We looked for a crystal among 9 films that contain gallium whose ionisation energy is 6.4 eV, with a tolerance of 0.1 eV. Each candidate was calculated in turn with LDA in Quantum ESPRESSO 7.5. Earlier calculations give us the mean nearest-neighbour distance of each candidate, listed in the following table.

<table>
<tr><th>candidate</th><th>crystal structure</th><th>film</th><th>mean nearest-neighbour distance (Å)</th></tr>
<tr><td>GaInN2(11-20)</td><td>P3m1</td><td>6.6 Å</td><td>1.922</td></tr>
<tr><td>InGaZnO4(11-20)</td><td>R3m</td><td>6.6 Å</td><td>1.915</td></tr>
<tr><td>GaIn2P3(100)</td><td>Imm2</td><td>8.0 Å</td><td>2.384</td></tr>
<tr><td>Ga3AlN4(010)</td><td>Cm</td><td>7.9 Å</td><td>1.855</td></tr>
<tr><td>Ga3As2N(10-10)</td><td>–</td><td>10 Å, N at the surface</td><td>2.178</td></tr>
<tr><td>Ga3AsP2(100)</td><td>I-4m2</td><td>5.8 Å</td><td>2.343</td></tr>
<tr><td>Al2Ga3As2P3(11-20)</td><td>R3m</td><td>5.8 Å</td><td>2.351</td></tr>
<tr><td>GaInSbAs(11-20)</td><td>P3m1</td><td>6.4 Å</td><td>2.534</td></tr>
<tr><td>GaInO3(10-10)</td><td>P6_3/mmc</td><td>8.6 Å</td><td>1.947</td></tr>
</table>

For films that contain gallium, a larger mean nearest-neighbour distance usually goes along with a lower ionisation energy, based on earlier results. This helped us choose the next candidate.

For InGaZnO4(11-20), our first candidate, we get an ionisation energy of 6.6 eV. This is higher than we want, so we went to GaInO3(10-10), whose mean nearest-neighbour distance of 1.947 Å is larger. We get 6.4 eV. Since this is within the tolerance of the target, we can stop here.